## Screening crystals that contain gallium for a set band gap

We search 10 crystals that contain gallium for a band gap of 1.81 eV, allowing 0.06 eV either way. One candidate at a time, the band gap is calculated with HSE06@PBE in GPAW. The structures used here come from an earlier relaxation with PBE. The following table gives the known mean atomic mass for every candidate.

| candidate | structure | mean atomic mass (u) |
|---|---|---|
| Ga2AsP | P2_1/m | 61.34 |
| AlGa3O6 | Cm | 33.21 |
| AlGa3SbAs3 | Cm | 72.83 |
| Al2GaAs3 | I-4m2 | 58.08 |
| Al5GaSb2As3P | Pm | 58.66 |
| AlGaBP3 | P3m1 | 33.41 |
| Ga3SbAsP | Imm2 | 72.80 |
| Al3Ga2As2P3 | Imm2 | 46.32 |
| AlGaIn2As2P2 | Cm | 67.27 |
| AlGaSbP | Cm | 62.36 |

Earlier results for crystals that contain gallium show that those with a higher mean atomic mass mostly have a smaller band gap. We use this to guide the choice among the candidates.

Starting with AlGaIn2As2P2, we find a band gap of 1.28 eV.

We are too low, which points to a crystal with a lower mean atomic mass. With 58.66 u, Al5GaSb2As3P fits, and it gives 1.21 eV.

Here the rule of thumb did not hold, since Al5GaSb2As3P moved the result away from the target. The mean atomic mass is only part of the picture, and the search continues. We are too low, which points to a crystal with a lower mean atomic mass. With 46.32 u, Al3Ga2As2P3 fits, and it gives 2.17 eV.

The value lies above the target, so we turn to Al2GaAs3, whose mean atomic mass of 58.08 u is higher. It comes out at 1.81 eV.

This is the crystal we were looking for.